**Locating a target density of states near the Fermi level among films that contain titanium**

Among 10 films that contain titanium, the one with a density of states near the Fermi level of 0.49 states/eV per atom, within 0.02 states/eV per atom, was sought. The density of states near the Fermi level was calculated for one candidate at a time at the PBE level with VASP. The mean nearest-neighbour distance of each candidate, as known from earlier calculations, is listed in the following table.

```
candidate	crystal structure	film	mean nearest-neighbour distance (Å)
HfTi2CN2(001)	Immm	13.9 Å	2.134
TiIrO4(010)	Cmmm	13.0 Å	1.954
TiSiGe(110)	F222	4.3 Å	2.518
TiAlRu2(110)	–	8 Å, Ti at the surface	2.595
Ti2Ta(11-20)	–	9 Å, Ta at the surface	2.765
TiMnSb2(11-20)	P-3m1	8.0 Å	2.710
TiMo4(010)	Fmmm	9.0 Å	2.685
TiMoN2(10-10)	P-3m1	5.0 Å	2.047
TiCrO4(010)	Cmmm	9.7 Å	1.888
Hf2TiNbSi4(100)	–	7 Å, Nb at the surface	2.501
```

For films that contain titanium, earlier results indicate that the density of states near the Fermi level is mostly higher when the mean nearest-neighbour distance is larger. This relation was applied in selecting the candidates.

A value of 1.57 states/eV per atom was obtained for the first candidate, Ti2Ta(11-20). The result lay above the target. Accordingly, a candidate with a smaller mean nearest-neighbour distance was selected, namely TiCrO4(010) (1.888 Å), which gave 0.33 states/eV per atom. A straight line through the last two results put the target at a mean nearest-neighbour distance of about 2.001 Å. Of the candidates left, TiMoN2(10-10) came nearest, at 2.047 Å, and gave 0.52 states/eV per atom. According to a linear estimate, the target corresponded to a mean nearest-neighbour distance of about 2.022 Å. The next candidate was TiIrO4(010) (1.954 Å), which gave 0.50 states/eV per atom. Since this result lies within the tolerance, the search was concluded with this crystal.